# Controlling the volume per atom of Sr2TiNbO6 (P4/mmm) through the biaxial strain in the (001) plane

A search was made for the biaxial strain in the (001) plane at which the volume per atom of Sr2TiNbO6 (P4/mmm) equals 12.31 Å³ to within 0.03 Å³, using PBE as implemented in Quantum ESPRESSO. Calculations are available only at -3, -2, -1 and 0 %, so the search is confined to these settings.

Starting at 0 %, the calculation gives 12.85 Å³. Because stretching a crystal usually gives it more volume, a result that is too high points to the side of the range where -2 % lies, and the run at that setting gave 12.48 Å³. From the last two runs, a linear estimate puts the target at roughly -2.9 %. The closest setting that can be used is -3 %, where the value is 12.31 Å³. This lies within the tolerance, and the search ended there.